The task: find the strain along [0001] under uniaxial stress that gives Li4TaNb2BiO12 (R3) a band gap of 2.055 eV, within 0.020 eV. We use PBEsol in VASP. Only the settings -3, -1.5, 0, +1.5 and +3 % are available for a run, and the search stays within them.

The search begins at 0 %, which gives 1.972 eV.

The result lies below the target, and one run leaves the direction open. We therefore calculate at -1.5 % and find 2.057 eV.

The result falls within the tolerance, which completes the search.

Exactly 2.055 eV would correspond to about -1.46 %, interpolating between the runs.